This search looks for the biaxial strain in the (001) plane that brings the minimum direct gap of SrS (rock salt) to 3.902 eV, to within 0.006 eV, using HSE06@PBE in GPAW. These calculations started from structures already relaxed with PBEsol. Because runs can only be performed at -1.5, -0.75, 0, +0.75 and +1.5 %, the question comes down to choosing among these settings.

The search begins at 0 %, where the result is 3.988 eV. The result lies above the target. To find out which way to go, a second run is made at -1.5 %, and it gives 3.906 eV. That is within the tolerance, so the search ends there, after two runs.